The aim is to find the biaxial strain in the (11-20) plane at which the density of SiC (wurtzite) reaches 3.30 g/cm³ within 0.01 g/cm³. Each run uses MEAM in LAMMPS. Only the settings -1.6, -0.8, 0, +0.8 and +1.6 % are available for calculation.

Starting at +1.6 %, the result is 3.14 g/cm³. The search has so far given a value that is too low. We used the fact that stretching a crystal usually lowers its density to choose the next setting. That setting is +0.8 %. The result is 3.18 g/cm³. From a straight line through the last two results, the target lies at about -1.60 %. The next run is at -1.6 % and gives 3.30 g/cm³. This result matches the target of 3.30 g/cm³ within the tolerance. The search ends here, after three runs.